We look for the strain along [11-20] under uniaxial stress at which the transverse strain of MoS2 (P6_3/mmc) reaches 0.15 %, within 0.03 %, and answer this with PBE+D3(BJ) calculations in the unnamed code. We restrict the search to -1.5, -0.75, +0.75 and +1.5 %, since the setup allows runs at these settings only.

We begin with a run at +0.75 %, which gives -0.14 %. The last run leaves the value too low. It is known that a crystal that is stretched in one direction usually shrinks across it. Accordingly, the next run takes -1.5 %, giving 0.27 %. By a linear estimate, the target lies at about -0.84 %. The run at -0.75 %, the nearest available setting, gives 0.14 %. This lies within the tolerance, and the search closes after three runs.